Among 10 crystals that contain potassium, a crystal is sought whose shear modulus equals 29 GPa, within 3 GPa. Each candidate is calculated in turn with MACE-MPA-0 in MACE.

Earlier calculations give the formation energy of each candidate, as listed below.

```
candidate	formation energy (eV/atom)
KLaSn2O6 (P4/mmm)	-2.270
KYSn2O6 (P4/mmm)	-2.174
K2NbSbO6 (Fm-3m)	-2.150
KAs2 (cubic Laves)	-0.152
KLaRu2O6 (P4/mmm)	-1.842
KZrTiBiO6 (Cm)	-2.608
KGdTe2 (R-3m)	-1.448
K6TaNbSe16 (C2)	-0.725
KSn2BiO6 (C2/m)	-1.572
K2Ca2SbAs (P4mm)	-0.828
```

Earlier results for crystals that contain potassium show that those with a higher formation energy mostly have a lower shear modulus, and this guides the choice.

The first candidate is KAs2, with a calculated shear modulus of 19 GPa. This is too low, so a crystal with a lower formation energy comes next: K6TaNbSe16, whose formation energy is −0.725 eV/atom. It gives 6 GPa. For K6TaNbSe16, the result departs from the target instead of approaching it, so the formation energy alone does not decide the outcome. The search goes on. Because the last result is too low, KGdTe2 is chosen next for its lower formation energy, −1.448 eV/atom. It yields 16 GPa. From a straight line through the two latest points, a formation energy of about −2.388 eV/atom is expected to meet the target. Next comes KLaSn2O6, whose formation energy of −2.270 eV/atom is the closest available, with a result of 82 GPa. A linear estimate puts the target at a formation energy of about −1.610 eV/atom. Of the remaining crystals, KSn2BiO6 is nearest, at −1.572 eV/atom, and it yields 28 GPa. In total five runs were needed to find the crystal that was looked for.